We search 8 crystals of two elements for one with a density of states at the Fermi level of 0.317 states/eV per atom within 0.010 states/eV per atom, calculating density of states at the Fermi level with rVV10 in the unnamed plane-wave code for one candidate at a time. Previously calculated volumes per atom for all candidates are as follows.

```
candidate  structure  volume per atom (Å³)
IrTe2      CdI2 type                  25.9
WTe2       CdI2 type                  26.8
TiTe2      CdI2 type                  28.0
ZrTe2      CdI2 type                  31.4
CrTe2      CdI2 type                  26.7
ZrTe2       P6_3/mmc                  32.0
RhTe2      CdI2 type                  25.5
GeSe2      CdI2 type                  23.5
```

The selection is guided by earlier results for crystals of two elements: in these, the density of states at the Fermi level mostly falls as the volume per atom rises.

For WTe2, the first candidate, the calculated density of states at the Fermi level is 0.346 states/eV per atom. This is above the target, so the next candidate has a larger volume per atom: TiTe2, with a volume per atom of 28.0 Å³. It gives 0.514 states/eV per atom. The value for TiTe2 does not follow the expected dependence on volume per atom. The search proceeds with the remaining candidates. Since the result is too high, the next candidate has a larger volume per atom. ZrTe2 (P6_3/mmc), with 32.0 Å³, gives 0.305 states/eV per atom. From a linear fit to the last two results, the target corresponds to a volume per atom near 31.8 Å³. ZrTe2 (CdI2 type), at 31.4 Å³, is calculated next: 0.315 states/eV per atom. The crystal therefore matches the target of 0.317 states/eV per atom within tolerance, after four runs.